This search runs through 12 films that contain sulfur, one calculation at a time, until one has an electron affinity of 3.80 eV, within 0.09 eV. All calculations use HSE06@PBE in GPAW 26.7.0. These calculations start from structures that had already been relaxed, using r2SCAN rather than the method applied here.

The table below gives the band gap for each candidate, taken from earlier calculations.

```
candidate       crystal structure    film  band gap (eV)
MgCdS2(11-20)                 R3m   4.1 Å          3.783
BaZrS3(100)                  Pnma   7.1 Å          2.812
SrS(110)                rock salt   4.2 Å          3.550
PtS(101)                 P4_2/mmc  12.1 Å          1.359
CsGaS2(001)                  C2/c   5.5 Å          3.897
ZnCd2SeS2(100)              I-4m2   8.1 Å          2.394
K4HfCS6(010)                 Imm2   5.7 Å          2.900
Tl3AsSe2S(010)                 Cm  14.4 Å          1.609
Zn3TeSeS(100)                Imm2   4.0 Å          2.822
KAuS(100)                    Cmcm  15.7 Å          2.954
Zn3SeS2(010)                 Imm2   5.8 Å          3.094
MgCdSeS(11-20)               P3m1   8.3 Å          3.217
```

In earlier results for films that contain sulfur, the band gap and the electron affinity have mostly moved in opposite directions, so that a larger band gap meant a smaller electron affinity. The search follows this trend. First in line is PtS(101), with a result of 4.85 eV. This is too high, so the next candidate should have a larger band gap: ZnCd2SeS2(100), with 2.394 eV. It gives 3.96 eV. Following a straight line through the latest pair of results gives a band gap of about 2.580 eV. At 2.812 eV, BaZrS3(100) is the closest candidate left, and it gives 3.77 eV. This result is within the tolerance, and so this crystal is the answer to the search.